Among 11 crystals that contain tantalum, I looked for one with a formation energy of -0.1930 eV/atom (within 0.0300 eV/atom), calculating candidates one by one with PBE in VASP. From earlier calculations, the mean nearest-neighbour distance is already available for all candidates:

```
candidate,structure,mean nearest-neighbour distance (Å)
TiTa2MoSi8,Pmm2,2.5162
Ta4InTe4Se4,F-43m,2.6296
Ta3Nb3Sb2,R32,2.7246
TaNbGe,P3m1,2.6505
ZrTa3Ge4,Pmm2,2.7504
TiTa2NbSi8,Pmm2,2.5252
TaNbAsN,Pc,2.1721
Hf6TaB7,C2/m,2.3735
Sr2TaGaO6,C2/m,2.1157
TaVSnC,Pmm2,2.1862
TaNbS5,Pmn2_1,2.2664
```

For crystals that contain tantalum, previous results indicate that the mean nearest-neighbour distance and the formation energy tend to rise together: where the mean nearest-neighbour distance is larger, the formation energy is mostly higher as well. This informs the order of candidates. For the first candidate, TaNbS5, the formation energy comes out as -0.7027 eV/atom. That is too low, so the next candidate should have a larger mean nearest-neighbour distance: Hf6TaB7, at 2.3735 Å. It gave -0.4617 eV/atom. A linear estimate from the last two points places the target near a mean nearest-neighbour distance of 2.4929 Å. The closest remaining candidate is TiTa2MoSi8, at 2.5162 Å, which yielded -0.3013 eV/atom. A linear estimate from the last two results points to a mean nearest-neighbour distance near 2.6125 Å. The closest remaining candidate is Ta4InTe4Se4, at 2.6296 Å, which gives -0.5443 eV/atom. Contrary to the expected trend, Ta4InTe4Se4 took the result further from the target. The mean nearest-neighbour distance alone does not decide the outcome. Since the result is below the target, I chose a crystal with a larger mean nearest-neighbour distance, namely Ta3Nb3Sb2 (2.7246 Å), which gave -0.1909 eV/atom. This crystal is therefore the one that was sought.